The aim is to identify which of 10 films that contain nitrogen has a band gap of 1.831 eV, within 0.070 eV. The band gap is calculated for one candidate at a time, using LDA in CP2K. Values of the mean nearest-neighbour distance from earlier calculations are available for each candidate and are shown in the table below.

```
candidate,crystal structure,film,mean nearest-neighbour distance (Å)
GaAlN2(11-20),–,"8 Å, Ga at the surface",1.8519
ScTiN2(010),Pmmn,6.6 Å,2.0808
Sc2Al3N5(001),–,"10 Å, Sc at the surface",2.0041
VMoN2(10-10),P-3m1,9.7 Å,2.0114
YIn2N3(001),–,"7 Å, In at the surface",2.3363
Ti4CN(100),I-4m2,8.3 Å,2.0177
Si3N4(0001),–,"7 Å, N at the surface",1.6705
CdSiN2(010),Pna2_1,6.7 Å,1.8037
Ti5VN6(100),C2/m,18.8 Å,2.0318
Si15P2N18(0001),–,"7 Å, P at the surface",1.7010
```

Among films that contain nitrogen, a larger mean nearest-neighbour distance has mostly been found together with a smaller band gap in earlier results, and the search is directed accordingly. For ScTiN2(010), the first crystal considered, the calculation gives 0.000 eV. Since the result falls short of the target, the next candidate should have a smaller mean nearest-neighbour distance. Si3N4(0001), at 1.6705 Å, is selected and yields 1.871 eV. This crystal is therefore the one sought, and the search ends after two runs.